Exercise: search 12 crystals that contain barium for a formation energy of -3.557 eV/atom. The tolerance is 0.100 eV/atom. We calculate one candidate at a time with LDA in VASP 6.6.1. Before starting, we collect the volume per atom of each candidate. These results come from earlier calculations and appear in the table below.

| candidate | structure | volume per atom (Å³) |
|---|---|---|
| BaCaTi2O6 | P4/mmm | 11.69 |
| Ba6SiGeO2 | P4/mmm | 28.76 |
| Ba2GaInO4F2 | I4/mmm | 13.45 |
| BaGeCO | P3m1 | 16.80 |
| Ba2TaRuO6 | P4/mmm | 12.92 |
| BaMg2Bi2 | P-3m1 | 32.51 |
| Ba2TiTaO6 | Fm-3m | 12.77 |
| Ba2ZrSnO6 | Fm-3m | 14.06 |
| Ba2SbAsS6 | Fm-3m | 23.62 |
| Ba2ZrSnO6 | P4/mmm | 14.08 |
| Ba2TiSnO6 | Fm-3m | 13.04 |
| Ba2HN | R-3m | 22.24 |

Earlier results give us a guide for crystals that contain barium. The volume per atom and the formation energy mostly rise together in them. So a larger volume per atom points to a higher formation energy.

We start with Ba2ZrSnO6 (Fm-3m). The calculation gives -3.180 eV/atom. The result exceeds the target. The next candidate should have a smaller volume per atom. We take BaCaTi2O6, whose volume per atom is 11.69 Å³, and obtain -3.524 eV/atom. That is close enough to -3.557 eV/atom. This crystal is our answer.